### Finding the share of Hg replaced by Mg that gives CdHg3SeS3 (Amm2) a chosen density

What share of Hg replaced by Mg brings the density of CdHg3SeS3 (Amm2) to 6.852 g/cm³? We accept anything within 0.200 g/cm³ and find it with MS2 calculations in VASP. The settings we can run are 0, 33.3, 66.7 and 100 %, and those are the only ones available to us.

Starting at 33.3 %, we get 5.746 g/cm³.

The value is below the target, and one point doesn't show us the direction. A second run at 0 % gives 6.917 g/cm³.

That is within the tolerance, and the search stops after two runs.

If we interpolate between the runs, we would hit exactly 6.852 g/cm³ at about 1.8 %.